The task is to find which of 13 crystals that contain tin has an effective hole mass of 0.35 mₑ, within 0.06 mₑ. The effective hole mass is calculated for one candidate at a time with LDA in VASP. Values of band gap for each candidate, from earlier calculations, are listed below.

| candidate | structure | band gap (eV) |
|---|---|---|
| HfGe3Sn4N8 | Pm | 0.90 |
| Mg2ZrSnS2O4 | I4/m | 1.64 |
| ZrHfNi2Sn2 | R3m | 0.45 |
| Tl2SnBiAsS6 | P3 | 0.66 |
| HfGe2SnO8 | P-1 | 2.21 |
| Cd4SnSeS4 | I-4m2 | 0.52 |
| SrTiSnPbO6 | I-4 | 2.79 |
| Zn4CdSnO6 | R3 | 1.55 |
| BaSrTiSnO6 | Pmmm | 2.82 |
| Cs2SnPbI6 | P4/m | 0.57 |
| ZrTiSn2S2O4 | I4mm | 0.43 |
| SnH5CI2BrN2 | Pm | 0.43 |
| TiSnS4 | I-4 | 0.78 |

In earlier results for crystals that contain tin, band gap and effective hole mass mostly increase together. Candidates are chosen accordingly.

For BaSrTiSnO6, the first candidate, the calculated effective hole mass is 1.05 mₑ.

The result exceeds the target. The next candidate has a smaller band gap: Mg2ZrSnS2O4 (1.64 eV), which gives 1.18 mₑ.

For Mg2ZrSnS2O4, the value shifted in the wrong direction. The band gap therefore does not determine the result alone, and further candidates are needed. Since the value is above the target, ZrTiSn2S2O4 is chosen next for its smaller band gap of 0.43 eV. It yields 0.34 mₑ.

This crystal is the one sought, and the search ends.